### Which of the crystals with the cubic perovskite structure has the wanted density

The aim is to find, among 12 crystals with the cubic perovskite structure, one with a density of 6.635 g/cm³, within 0.200 g/cm³. Candidates are calculated one by one with PBE in VASP 6.6.1.

For every candidate the mean atomic mass is known in advance:

| candidate | mean atomic mass (u) |
|---|---|
| MoPbH3 | 61.2 |
| TiAsS3 | 43.8 |
| BeRuSe3 | 69.4 |
| MgPtS3 | 63.1 |
| ScBS3 | 30.4 |
| KZrCl3 | 47.3 |
| CaScC3 | 24.2 |
| WSbSe3 | 108.5 |
| KZnBe3 | 26.3 |
| NaHgF3 | 56.1 |
| LiTlF3 | 53.7 |
| ZrTlF3 | 70.5 |

For crystals with the cubic perovskite structure, earlier results link a higher mean atomic mass to a higher density in most cases, which helps pick the next candidate.

First: CaScC3. Result: 2.594 g/cm³. Too low. Next comes MgPtS3, with a higher mean atomic mass of 63.1 u. Result: 4.872 g/cm³. The result falls short of the target, so a crystal with a higher mean atomic mass follows. ZrTlF3, with 70.5 u, gives 6.702 g/cm³. That matches 6.635 g/cm³ within the tolerance. The search stops after three runs.